I look among 14 crystals that contain silver for one with a minimum optical phonon frequency of 61.6 cm⁻¹, within 2.0 cm⁻¹. Each candidate is calculated separately with MACE-MPA-0 in MACE.

Before starting, I list the bulk modulus of the candidates, which earlier calculations have already provided.

| candidate | structure | bulk modulus (GPa) |
|---|---|---|
| NbAg3S4 | P-43m | 22 |
| InAgSe2 | P3m1 | 41 |
| MnAl2Ag | P4/mmm | 111 |
| Ni3Ag3Sb2 | P4mm | 96 |
| Al5CoAg | Cm | 90 |
| Cu2AgPt | P4mm | 135 |
| Rb3K3Ag2O2 | P4mm | 13 |
| Ag3AuSn4 | C2/m | 53 |
| NiCu2Ag | R3m | 125 |
| InAgO2 | R-3m | 96 |
| TaNbAg2S6 | Pmc2_1 | 22 |
| MgInAgSe3 | Cm | 42 |
| In3Ag2Au3Pd4 | Imm2 | 109 |
| LiAl4Ag3O8 | C2 | 95 |

In earlier results for crystals that contain silver, the bulk modulus and the minimum optical phonon frequency mostly rise together: a higher bulk modulus usually means a higher minimum optical phonon frequency. I let this guide the search. My first calculation is for In3Ag2Au3Pd4, which gives 53.5 cm⁻¹. This is too low, so I take a crystal with a higher bulk modulus next: NiCu2Ag, whose bulk modulus is 125 GPa. It gives 62.1 cm⁻¹. This is the crystal I was looking for, so the search ends after two runs.